Question: which of 15 elemental crystals has a Debye temperature of 2188.91 K, within 20.00 K? Debye temperature was calculated one candidate at a time with MACE-MPA-0 in MACE.

The table lists the volume per atom for each candidate, from previous calculations.

```json
[
  {"candidate": "Cu (fcc)", "volume per atom (Å³)": 12.06},
  {"candidate": "V (bcc)", "volume per atom (Å³)": 13.22},
  {"candidate": "Ge (P4_32_12)", "volume per atom (Å³)": 21.96},
  {"candidate": "Co (fcc)", "volume per atom (Å³)": 10.90},
  {"candidate": "Ac (fcc)", "volume per atom (Å³)": 45.16},
  {"candidate": "Rh (fcc)", "volume per atom (Å³)": 14.15},
  {"candidate": "Tc (fcc)", "volume per atom (Å³)": 14.69},
  {"candidate": "Y (fcc)", "volume per atom (Å³)": 32.41},
  {"candidate": "Mg (hcp)", "volume per atom (Å³)": 22.76},
  {"candidate": "C (Ia-3)", "volume per atom (Å³)": 5.49},
  {"candidate": "Tc (hcp)", "volume per atom (Å³)": 14.67},
  {"candidate": "Ru (fcc)", "volume per atom (Å³)": 14.04},
  {"candidate": "Ge (Pm-3m)", "volume per atom (Å³)": 19.93},
  {"candidate": "La (fcc)", "volume per atom (Å³)": 36.81},
  {"candidate": "Pd (fcc)", "volume per atom (Å³)": 15.52}
]
```

Among elemental crystals, a larger volume per atom has mostly gone with a lower Debye temperature in earlier results, so the search uses that. The calculated Debye temperature of Pd, the first candidate, is 270.61 K. That is below target. Next is Co, with a smaller volume per atom of 10.90 Å³. Result: 512.98 K. Since the value is too low, a smaller volume per atom is needed. C, with 5.49 Å³, gives 2201.89 K. That is close enough to 2188.91 K to be within the tolerance, so this crystal is the one sought.